The study seeks the biaxial strain in the (100) plane at which ZrO2 (Pca2_1) has a static permittivity of 28.88, within 0.20. We run PBEsol in VASP to find it. Runs are available at -1, 0, +1 and +2 % and at no other setting.

Our first run uses 0 % and returns 25.86. The value lies below the target. With only one run, the direction is unclear, so a second run at +2 % follows and gives 28.84. The value is close enough to the target, so the search concludes after two runs.